InAg (WC type): reaching a target surface energy by varying the thickness of a film with (11-20) faces

We want to find the thickness of a film with (11-20) faces at which the surface energy of InAg (WC type) reaches 0.418 J/m², within 0.003 J/m². To answer this, we run PET-OMat-S calculations in UPET. Only the following settings can be computed: 4.9, 6.5, 8.1 and 9.7 Å.

We start with 4.9 Å and obtain 0.502 J/m². Too high at the first, end-of-range setting. That leaves settings on one side only. The next, 8.1 Å, gives 0.408 J/m². The runs at 4.9 Å and 8.1 Å lie on either side of the target, so we try 6.5 Å in between and obtain 0.416 J/m². With 0.416 J/m² at 6.5 Å, the target of 0.418 J/m² is met. This took three runs in all.